Tuning the volume per atom of CdPbS2 (I4/mcm) by varying the pressure

Using SevenNet-0 in SevenNet 0.13.0, we searched for the pressure at which CdPbS2 (I4/mcm) has a volume per atom of 23.44 Å³, within 0.10 Å³. Only 0, 1.5, 3, 4.5 and 6 GPa are available as settings for the runs.

Starting at 4.5 GPa, we obtain 21.70 Å³. The current result is too low. Because pressure lowers the volume per atom, the search moved to 3 GPa, which gave 22.20 Å³.

A straight line through the last two runs points to about -0.7 GPa. The run at 0 GPa, the nearest setting, gives 23.45 Å³. This is within the tolerance, and the search ends.